The search concerns VWC2 (Pmm2) and asks which biaxial strain in the (001) plane brings its mean nearest-neighbour distance to 2.1344 Å, within 0.0030 Å. The answer is obtained from r2SCAN calculations in VASP 6.6.1. Calculations are available only at -4.5, -3, -1.5 and 0 %.

The search begins at 0 %, where the result is 2.1509 Å. So far the result is too high. It is known that stretching a crystal usually moves its atoms apart. The search therefore moves to −3 %, and the result there is 2.1157 Å. A straight line through the two most recent results suggests the target near −1.4 %. The closest available setting is at −1.5 %, and there the value is 2.1345 Å. This meets the target of 2.1344 Å. The search ends at −1.5 %, with 2.1345 Å, after three runs.

A complete list of the runs, in the order in which they were made, is given in the table below.

<table>
<tr><th>strain (%)</th><th>mean nearest-neighbour distance (Å)</th></tr>
<tr><td>0</td><td>2.1509</td></tr>
<tr><td>−3</td><td>2.1157</td></tr>
<tr><td>−1.5</td><td>2.1345</td></tr>
</table>